This search goes through 8 crystals that contain tantalum looking for a density of states near the Fermi level of 0.40 states/eV per atom within 0.02 states/eV per atom. The density of states near the Fermi level of each candidate comes from a separate rVV10 calculation in Quantum ESPRESSO. The structures used here were relaxed beforehand with r2SCAN. Each candidate's mean atomic mass is available from the outset and is listed below.

```
candidate         mean atomic mass (u)
TiTaSi2C4 (P3m1)                    42
ZrHfTaSi (Pm)                      120
TaMoSi2 (R-3m)                      83
TaRu2 (P6_422)                     128
Ta2CS (P6_3/mmc)                   101
TaIr2 (P6_422)                     188
TaWSi2 (R-3m)                      105
TaWSi2C4 (P3m1)                     59
```

Previous results for crystals that contain tantalum show density of states near the Fermi level mostly increasing with mean atomic mass, so the candidates are chosen with that in mind.

We start with TaRu2, which gives 1.23 states/eV per atom.

The result is above the target. Next is TiTaSi2C4, whose mean atomic mass is lower at 42 u, and it comes out at 0.30 states/eV per atom.

Going by a straight line through the last two points, the target should sit at a mean atomic mass of about 51 u. The best match still available is TaWSi2C4, with 59 u. Its result is 0.40 states/eV per atom.

This crystal meets the target within the tolerance. The search took three runs in total.